The aim is to find which of 12 crystals that contain oxygen has an effective electron mass of 0.601 mₑ, within 0.010 mₑ. The effective electron mass is calculated for one candidate at a time with PBE+D3 in CP2K. All structures had previously been relaxed with r2SCAN. Earlier calculations give the band gap for every candidate, as shown in the following table.

| candidate | band gap (eV) |
|---|---|
| K2TeOF4 (Cmcm) | 4.8 |
| CdSiGeSnO7 (P1) | 2.4 |
| SrAl2SnO6 (I-42m) | 1.0 |
| CsRbO2 (Imm2) | 1.8 |
| MgZnAl4O8 (Cm) | 3.4 |
| K2CO3 (C2/c) | 4.1 |
| CdSi2SnO7 (C2) | 2.9 |
| LaHO2 (P2_1/m) | 4.1 |
| SiGeO4 (P2_1/c) | 3.0 |
| SnSiO4 (Pnc2) | 2.5 |
| SiSn3O8 (P2) | 1.7 |
| Si3SnO8 (P2) | 3.7 |

For crystals that contain oxygen, earlier results link a larger band gap with a larger effective electron mass in most cases. Candidates are picked on that basis.

For the first candidate, MgZnAl4O8, the effective electron mass comes out as 0.361 mₑ. The result is too low, so the next candidate has a larger band gap: K2CO3, at 4.1 eV. It gives 0.601 mₑ. The value falls inside the tolerance. This is the crystal the search was for.